# Finding the pressure that gives SiSnPb2Sb4 (I-4) a chosen lattice parameter a

Using optB88-vdW in SIESTA 5.4.2, we look for the pressure at which SiSnPb2Sb4 (I-4) has a lattice parameter a of 8.4290 Å, give or take 0.0100 Å. The workflow can run calculations only at 0, 1.5, 3 and 4.5 GPa.

We start at 3 GPa and obtain 8.3614 Å. The next run uses 0 GPa. It was chosen because the value so far is too low and because pressure usually shortens the lattice parameters. The result is 8.5119 Å. The linear estimate from the last two runs is about 1.7 GPa, so the next run is at 1.5 GPa, the nearest available setting. It gives 8.4324 Å. The result is within the tolerance, which ends the search.